The aim is a lattice parameter c of 7.2549 Å for Ge5Sn3 (Cm), within 0.0100 Å, and the setting to vary is the share of Ge replaced by Si. Each run is a PET-MAD-S 1.6 calculation in UPET. Keep in mind that the only settings I am able to compute are 0, 40, 60, 80 and 100 %.

The first run, at 40 %, gives 7.2899 Å.

So far the result is too high, but one point alone does not show the direction. At 60 % I obtain 7.2329 Å. No available setting works here. The target of 7.2549 Å falls between the results of the neighbours 40 % and 60 %, and neither is within the tolerance. The closest is 60 % at 7.2329 Å. Interpolating linearly, I would expect the target at roughly 52 %.